Aim: find the strain along [001] under uniaxial stress at which Ga3As2P (Cm) has a uniaxial stress of -2.40 GPa, within 0.20 GPa, using PBE+D3(BJ) in GPAW 26.7.0. Settings are limited to -2.4, -1.2, +1.2 and +2.4 %.

At -1.2 %, the first run gives -1.14 GPa.

More stretching needs more tensile stress. With the current value too high, the next setting is -2.4 %, which yields -2.27 GPa. The result is within tolerance, which ends the search after two runs.